The question is which of the 9 crystals of space group Fm-3m reaches a formation energy of -3.571 eV/atom within 0.100 eV/atom. Each candidate gets its own calculation with r2SCAN in VASP 6.6.1.

The candidates and their mean nearest-neighbour distances from earlier calculations are listed in the table.

```
candidate   mean nearest-neighbour distance (Å)
Tl2AgBiCl6                               2.8727
Ba2NbAlO6                                2.1460
Cs3As                                    3.8371
K2InCuCl6                                2.6983
Ca6GeO8                                  2.1766
HfVF6                                    1.9982
Li6VBr2Cl6                               2.5546
Li3Ga                                    2.7470
Cs2SBrF6                                 2.2191
```

Earlier results on crystals of space group Fm-3m give a trend. Where the mean nearest-neighbour distance is larger, the formation energy is mostly higher. The choice of candidate follows it.

1. First comes Li6VBr2Cl6, with a formation energy of -1.933 eV/atom.
2. That is too high. The next candidate has a smaller mean nearest-neighbour distance. It is HfVF6, at 1.9982 Å, and it gives -3.743 eV/atom.
3. By a straight line through the last two results, the target lies near a mean nearest-neighbour distance of 2.0511 Å. Ba2NbAlO6 comes closest among the rest (2.1460 Å) and gives -3.284 eV/atom.

The expected range for the mean nearest-neighbour distance is 1.9982 Å to 2.1460 Å. It follows from the results so far and the rule that guided the search. No untried candidate lies inside it. The closest result was HfVF6's, at -3.743 eV/atom. The search ends here.